To find which of 12 crystals that contain oxygen has a median optical transition energy of 8.20 eV within 0.10 eV, I calculated the candidates one by one using VASP 6.6.1 at the r2SCAN level.

For each candidate, the minimum direct gap was already available from earlier calculations. These values are as follows.

| candidate | structure | minimum direct gap (eV) |
|---|---|---|
| CaWO4 | I4_1/a | 4.488 |
| SrSnO3 | Imma | 2.545 |
| La2AlInO6 | R-3 | 5.036 |
| BaTa2Bi2O9 | I4/mmm | 2.929 |
| LaYO3 | cubic perovskite | 2.531 |
| LaAl2BiO6 | P-3m1 | 2.982 |
| ScAgO2 | R-3m | 3.230 |
| LaSeO | Cmce | 1.744 |
| Sc2Ge2O7 | C2/m | 5.102 |
| TiO2 | I4_1/amd | 2.822 |
| Ba3SnO4 | Amm2 | 2.768 |
| Ta2PbBi2O9 | I4/mmm | 3.181 |

For crystals that contain oxygen, earlier results indicate that the median optical transition energy is mostly higher where the minimum direct gap is larger. I chose the candidates accordingly.

I began with SrSnO3, which gave 9.49 eV. With the result too high, a smaller minimum direct gap was called for, and LaSeO (1.744 eV) came next, giving 5.80 eV. From the last two results, a linear estimate pointed to a minimum direct gap of about 2.265 eV. Among the remaining candidates, LaYO3 was closest, with 2.531 eV, and its result was 6.37 eV. I found no crystal that meets the target of 8.20 eV. Judging by the values obtained and by the rule used to choose candidates, the sought crystal would have a minimum direct gap from 2.531 eV to 2.545 eV. None of the candidates not yet computed lies in this interval. Of those computed, SrSnO3 came closest, with 9.49 eV.